This record asks which of 9 point defects in crystals that contain nitrogen has a defect formation energy of 6.91 eV, to within 0.30 eV. The defect formation energy is calculated for one candidate at a time with PET-OMAD-S in UPET. Previous calculations supply the outward shift of the neighbours of each candidate, shown in the table that follows.

| candidate | crystal structure | defect | mean outward shift of neighbours (Å) |
|---|---|---|---|
| Al3GaPN3 | P3m1 | N vacancy (next to 1 Al and 3 Ga), cell of 31 atoms | -0.105 |
| W4MoN5 | P-6m2 | Mo vacancy, cell of 39 atoms | 0.005 |
| Sc5InN6 | C2/m | N vacancy (next to 2 In and 4 Sc), cell of 35 atoms | 0.028 |
| HfTi4N5 | R-3m | N vacancy (site 1 of 3), cell of 39 atoms | 0.038 |
| Y2Sc3N5 | R-3m | Y vacancy, cell of 39 atoms | 0.131 |
| ZrHf3N4 | Pm-3m | Zr vacancy, cell of 31 atoms | 0.022 |
| MgSnN2 | P-6m2 | Sn vacancy, cell of 31 atoms | 0.093 |
| Ga8As7N | R3 | N-on-As antisite (site 2 of 3), cell of 32 atoms | -0.389 |
| HfTiCN | R3m | N vacancy, cell of 27 atoms | 0.067 |

The choice was guided by earlier results for point defects in crystals that contain nitrogen: where the outward shift of the neighbours is larger, the defect formation energy is mostly higher as well.

A first calculation for the Mo vacancy in W4MoN5 returns -1.40 eV. The value is below the target, so the Y vacancy in Y2Sc3N5 is chosen for its larger outward shift of the neighbours of 0.131 Å. Its result is 8.55 eV. On a linear estimate the target corresponds to an outward shift of the neighbours of about 0.110 Å. Among those left, the Sn vacancy in MgSnN2 lies closest with 0.093 Å. Its result is 6.81 eV. As this is close enough to the target of 6.91 eV, no further crystals were examined.